# Target effective hole mass within crystals of three elements

Sought among 12 crystals of three elements: an effective hole mass of 0.406 mₑ, within 0.030 mₑ. Candidates are calculated one at a time with PBEsol in VASP. From previous calculations, the candidates have the following minimum direct gaps:

| candidate | structure | minimum direct gap (eV) |
|---|---|---|
| ScAuGe | half-Heusler | 0.85 |
| Al7AsP6 | R3m | 2.14 |
| Na2PtS2 | Immm | 1.47 |
| HfZnN2 | R-3m | 2.58 |
| LiGaS2 | Pmn2_1 | 1.52 |
| Zn6Se5S | P3m1 | 1.30 |
| GaCuI4 | I-4 | 1.71 |
| CsPbI3 | P4/mbm | 1.32 |
| Si5PbN8 | F-43m | 2.38 |
| Si4PbC5 | I-4 | 2.34 |
| Al5In2P7 | R3m | 1.83 |
| GaB2P3 | Imm2 | 0.64 |

Previous results for crystals of three elements mostly pair a larger minimum direct gap with a larger effective hole mass, and candidates are chosen accordingly. Starting with CsPbI3: effective hole mass 0.189 mₑ. Below the target, so a larger minimum direct gap is tried next. Al5In2P7, at 1.83 eV, gives 0.352 mₑ. Linear estimate: minimum direct gap of about 2.00 eV. Closest remaining candidate Al7AsP6 (2.14 eV) gives 0.396 mₑ. Match found after three runs: this crystal meets 0.406 mₑ within tolerance.